At what pressure does the density of YAlO3 (R32) reach 4.88 g/cm³, within 0.01 g/cm³? To be settled by PBE calculations in the unnamed plane-wave code. Only 0, 2, 4, 6 and 8 GPa can be run, and nothing else is available.

At 0 GPa the result is 4.67 g/cm³. 4 GPa next, because the value is too low and pressure raises the density. Result: 4.78 g/cm³. Drawing a straight line through the last two points puts the target near 7.6 GPa. The closest setting on offer is 8 GPa. Result: 4.88 g/cm³. Inside the tolerance, so search finished. Total: three runs.